# Searching crystals that contain aluminium for a wanted formation energy

The task is to find a crystal among 11 crystals that contain aluminium whose formation energy is −0.9150 eV/atom. A deviation of 0.0400 eV/atom is allowed. We calculate one candidate after another with PET-MAD-S 1.6 in UPET 0.3.1. Each candidate comes with a known mean atomic mass. Here are the values.

| candidate | structure | mean atomic mass (u) |
|---|---|---|
| AlB3PN3 | Cm | 17 |
| Al2InBSb4 | R3m | 83 |
| Al5In3P8 | P3m1 | 45 |
| Zr6AlSiC4 | P-6m2 | 54 |
| Al3S4 | Fd-3m | 30 |
| ZrTaAl2 | P3m1 | 82 |
| AlTlF4 | C2/c | 51 |
| Nb12Al2GaSn | Fm-3 | 85 |
| Al4Ga2Sb5As | Cm | 78 |
| Al3GaPd4 | R3 | 72 |
| AlIn2As2P | Imm2 | 73 |

The choice is guided by earlier results for crystals that contain aluminium. In those, the mean atomic mass and the formation energy mostly increase together. A higher mean atomic mass therefore points to a higher formation energy.

First comes Nb12Al2GaSn. The calculated formation energy is −0.2331 eV/atom. This is too high. So we pick a crystal with a lower mean atomic mass: Al3GaPd4, with 72 u. It gives −0.8661 eV/atom. The last result is too high. We therefore try Zr6AlSiC4, whose mean atomic mass of 54 u is lower. This gives −0.9200 eV/atom. The result is close enough to the target. This crystal is the answer.